### Selecting one of the crystals that contain lutetium by band gap

Which of 13 crystals that contain lutetium has a band gap of 4.54 eV, within 0.20 eV? I calculated the band gap with LAK in VASP, one candidate at a time. Before the calculations, the crystal structures had been relaxed with PBE. The table below gives the known mean atomic mass of every candidate.

| candidate | mean atomic mass (u) |
|---|---|
| LuAl2GaO6 (R3) | 39.5 |
| LuScO3 (C2/m) | 53.6 |
| CaLu2S4 (spinel) | 74.0 |
| LuYAl2O6 (P-3m1) | 41.4 |
| Lu6InAu (Pm-3) | 170.2 |
| Lu4Sb2O (I4/mmm) | 137.1 |
| LuZrNbAl (Pmm2) | 96.5 |
| Lu2TaNbO8 (C2) | 62.6 |
| LuScTa2O8 (Imm2) | 59.2 |
| LuTaSi2O8 (I-4) | 45.0 |
| LuFeBiO (P4/nmm) | 113.9 |
| LuTiNbAl (Pmm2) | 85.7 |
| La2LuAl3O9 (Cmmm) | 45.2 |

I relied on a trend seen in earlier results for crystals that contain lutetium: where the mean atomic mass is higher, the band gap mostly falls.

The first candidate is La2LuAl3O9, and its band gap comes out as 3.97 eV. Too low, so I looked for a lower mean atomic mass and took LuAl2GaO6 (39.5 u). The result is 4.79 eV. The result lies above the target, so the next candidate was LuTaSi2O8, with a higher mean atomic mass of 45.0 u. Its result is 3.99 eV. That is too low, so I turned next to a crystal with a lower mean atomic mass: LuYAl2O6, whose mean atomic mass is 41.4 u. It gives 4.57 eV. I therefore take this crystal as the answer to the search, after four runs in total.